To find which of 8 crystals of the CdI2 type that contain selenium has a minimum optical phonon frequency of 138.87 cm⁻¹ within 2.00 cm⁻¹, we run rev-vdW-DF2 calculations in VASP, one candidate at a time.

From earlier calculations, we have the following values of mean nearest-neighbour distance for the candidates.

```
candidate,mean nearest-neighbour distance (Å)
TiSe2,2.5546
ZrSe2,2.6965
TaSe2,2.6058
PtSe2,2.5391
GeSe2,2.5896
VSe2,2.4837
HfSe2,2.6741
SnSe2,2.7464
```

Looking at earlier results for crystals of the CdI2 type that contain selenium, a larger mean nearest-neighbour distance usually comes with a lower minimum optical phonon frequency. The search makes use of this.

The first candidate is ZrSe2, with a minimum optical phonon frequency of 104.69 cm⁻¹. The value falls short, so we move to TiSe2, with a smaller mean nearest-neighbour distance of 2.5546 Å, and obtain 138.20 cm⁻¹. This is the crystal we were looking for, so the search stops here.